# Screening crystals that contain manganese for a given density

Among 10 crystals that contain manganese, one is sought whose density equals 8.3 g/cm³ within 0.2 g/cm³. Each candidate is calculated in turn with PBE in Quantum ESPRESSO. The table lists each candidate together with its mean atomic mass, which is already known.

```
candidate   structure  mean atomic mass (u)
MnS2             Pa-3                 39.69
Mn6GePbC2      P4/mmm                 63.35
VMnBi2          P-3m1                130.96
MnO2         fluorite                 28.98
ZrMnOsMo        I-4m2                108.09
MnTlNi2       Heusler                 94.18
MnZn3      Cu3Au type                 62.77
Mn2Ni3Pd3       P-4m2                 75.65
NbMnN          I4_1md                 53.95
MnCr2O4        spinel                 31.85
```

Earlier results for crystals that contain manganese indicate that the mean atomic mass and the density mostly rise together. Candidates with a higher mean atomic mass are therefore expected to have a higher density.

The calculation for MnS2, the first candidate, gives 4.7 g/cm³. Since the result is below the target, a crystal with a higher mean atomic mass is chosen next. This is MnTlNi2, whose mean atomic mass is 94.18 u, and its result is 10.8 g/cm³. A linear estimate from the last two results suggests a mean atomic mass of roughly 71.85 u. The closest remaining candidate is Mn2Ni3Pd3 (75.65 u), which yields 9.4 g/cm³. The last two results, joined by a straight line, indicate a mean atomic mass of about 61.09 u. The next candidate is therefore MnZn3, whose mean atomic mass of 62.77 u is closest, and the calculation gives 7.6 g/cm³. A straight line fitted to the previous two results reaches the target at a mean atomic mass of about 67.78 u. Of those not yet calculated, Mn6GePbC2 (63.35 u) comes nearest and yields 9.0 g/cm³. The interval from 62.77 u to 63.35 u is where, according to the results and the guiding rule, the mean atomic mass of the wanted crystal should lie. None of the candidates not yet computed falls inside it, and the search therefore ended without a result. Its closest approach was Mn6GePbC2, at 9.0 g/cm³.